We look for the strain along [001] under uniaxial stress that gives Ba2SrTi3O9 (P4/mmm) a volume per atom of 12.878 Å³, within 0.006 Å³. Each run is a MACE-MPA-0 calculation in MACE 0.3.16. Runs were possible at a fixed set of settings only. These were -1, -0.5, 0, +0.5 and +1 %.

A first calculation at 0 % gives 12.823 Å³. The search tries +1 % next and gets 12.881 Å³. The reason for this choice is simple. The value was too low, and stretching a crystal usually gives it more volume. That meets the target of 12.878 Å³, so the search is over. An interpolation between the runs puts the exact value of 12.878 Å³ at about +0.948 %.